Among 11 crystals that contain gallium, we look for one whose effective hole mass comes to 2.60 mₑ within 0.04 mₑ, calculating the effective hole mass with PBEsol in GPAW for one candidate after another.

Earlier calculations provide the band gap for every candidate, as collected below.

```
candidate       structure  band gap (eV)
Al5GaSb5As             Pm          0.406
YGaO3            P6_3/mmc          2.405
Al2Ga2InSb5            C2          0.519
AlGa3Ag4Te4Se4         C2          0.402
Al3GaInSb5             Pm          0.356
Al4GaAs5              I-4          1.352
Al4GaAs5               Cm          1.342
Al2GaF9            P4/mmm          4.934
Ga4Te5Se               P1          0.679
LiGa2CuTe4            I-4          0.859
VGaC2                 R3m          0.558
```

Among crystals that contain gallium, a larger band gap has mostly gone together with a larger effective hole mass in earlier results. The search makes use of this tendency.

The search starts with AlGa3Ag4Te4Se4, and the result is 0.13 mₑ.

As the last result is too low, we move to Al2GaF9, whose band gap is larger at 4.934 eV, and obtain 2.60 mₑ.

With this value inside the tolerance, the crystal in question has been found.